### Mean nearest-neighbour distance of AlCu (R-3m) as a function of thickness of a film with (11-20) faces

Target: a mean nearest-neighbour distance of 2.474 Å (tolerance 0.003 Å) for AlCu (R-3m), adjusted through the thickness of a film with (11-20) faces. Method: PBEsol, VASP 6.6.1. Calculations are available only at 5.5, 6.9, 8.2 and 9.6 Å.

Starting at 9.6 Å, the calculation gives 2.534 Å. A value that is too high at the very end of the range leaves only the settings on one side to be tried, and the search accordingly moved to 8.2 Å, where the result was 2.532 Å. The target has not yet been reached in this direction. A run further on, at 5.5 Å, gives 2.476 Å. This value lies within the tolerance of the target, and the search stops here.

All runs are summarized in the table below, in the sequence in which they were carried out.

\begin{tabular}{lr}
\hline
thickness (Å) & mean nearest-neighbour distance (Å) \\
\hline
9.6 & 2.534 \\
8.2 & 2.532 \\
5.5 & 2.476 \\
\hline
\end{tabular}